This search looks for the biaxial strain in the (100) plane that brings the volume per atom of CdHg2S3 (Cm) to 25.240 Å³, within 0.040 Å³, using PET-MAD-S 1.6+D3(BJ) in UPET. Calculations are available at -3, -2, -1 and 0 % and at no other settings.

The first run, at 0 %, gives 25.485 Å³.
Stretching a crystal usually gives it more volume. With the current value too high, that points to -2 %, which gives 24.995 Å³.
By a straight line through the last two points, the target lies at about -1.0 %. The run at -1 %, the closest setting available, gives 25.244 Å³.
This is within the tolerance, so the search ends.

Runs described so far, listed in the order made:

```
strain (%)	volume per atom (Å³)
0	25.485
-2	24.995
-1	25.244
```